# Pressure required for a given lattice parameter c of Al5NiCuPt2 (P3m1)

This search looks for the pressure that gives Al5NiCuPt2 (P3m1) a lattice parameter c of 10.2343 Å, allowing 0.0001 Å. All runs are done in GPAW with PBE. The settings at which a run can be performed are 0, 1.5, 3 and 4.5 GPa, and no intermediate values are available.

The search starts at 0 GPa, which gives 10.2509 Å.
The current value is too high. Since pressure usually shortens the lattice parameters, the next run moves to 3 GPa, which gives 10.2345 Å.
The direction was right, the step too short. A run at 4.5 GPa gives 10.2343 Å.
The result matches 10.2343 Å within the tolerance. The search ends here.

The table that follows summarizes every run, in the order in which it was made.

```
pressure (GPa)    c (Å)
0               10.2509
3               10.2345
4.5             10.2343
```